Using VASP with PBEsol, a series of runs is made to locate the pressure at which the change in volume per atom of Hf3TiB4 (Cmmm) matches −4.57 % to within 0.20 %. Only the settings 3, 6, 9 and 12 GPa are available for these runs.

At 3 GPa, the starting point, the result is −1.59 %. Next is 9 GPa, which gives −4.44 %. It was chosen because the first run, at an extreme of the range, gave a value above the target, so only one side of the range was left to search. That lies within tolerance of the target of −4.57 %, and the search stops after two runs.